What biaxial strain in the (0001) plane gives HfVSe4 (P-3m1) the maximum atomic spin moment we want?

We want the biaxial strain in the (0001) plane at which HfVSe4 (P-3m1) has a maximum atomic spin moment of 1.605 μB, to within 0.009 μB, and we find it with PBE calculations in CP2K 2026.2. The structures themselves were not relaxed in these calculations. That step had been done earlier with PBE+D3(BJ). Runs are possible at -2, -1, 0, +1 and +2 %, and at no other settings.

To begin with, a run at 0 % gives 1.562 μB. That lies below the target. To see which way to go, a second run is made at +2 %, and it gives 1.644 μB. A straight line through the last two runs reaches the target at about +1.0 %. The nearest available setting is +1 %, which gives 1.604 μB. This meets the target of 1.605 μB within the tolerance, so no further runs are needed. In all, the search took three runs.